Which of 11 crystals that contain oxygen has a shear modulus of 47.5 GPa, to within 3.0 GPa? We calculate the shear modulus for one candidate at a time, using MACE-MPA-0 in MACE. Here is the formation energy of each candidate, as found in earlier calculations.

| candidate | formation energy (eV/atom) |
|---|---|
| SrNb2PbO6 (Fm-3m) | -2.4937 |
| NaSbO3 (cubic perovskite) | -1.6464 |
| Sr2ZrOsO6 (P4/mmm) | -2.5656 |
| GaSnBO4 (Pnma) | -2.0757 |
| ScAl2InO6 (R32) | -2.8439 |
| ZnSnO3 (Cm) | -1.5376 |
| LuYO3 (R3c) | -3.7501 |
| SnSiO4 (P-42_1m) | -2.1958 |
| Zn4Cd3CuO8 (Cm) | -1.2479 |
| Sr2ZrNbO6 (P4/mmm) | -3.1142 |
| Ga2SiO5 (Pnma) | -2.3465 |

We can use earlier results for crystals that contain oxygen here: those with a higher formation energy mostly have a lower shear modulus, so this guides the choice. The search starts with SnSiO4, for which we obtain 127.5 GPa. We are above the target, so we go to ZnSnO3, whose formation energy is higher at -1.5376 eV/atom. This gives 33.8 GPa. Fitting a straight line to the last two results, we expect the target near a formation energy of -1.6338 eV/atom. We try NaSbO3, the nearest remaining candidate at -1.6464 eV/atom, and get 99.6 GPa. It is worth pausing to see why we stop here. The guiding rule, together with what we have calculated, tells us that formation energy ought to lie between -1.6464 eV/atom and -1.5376 eV/atom. When we check the remaining candidates, none of them does. The best result we obtained was for ZnSnO3, at 33.8 GPa, after three runs in all.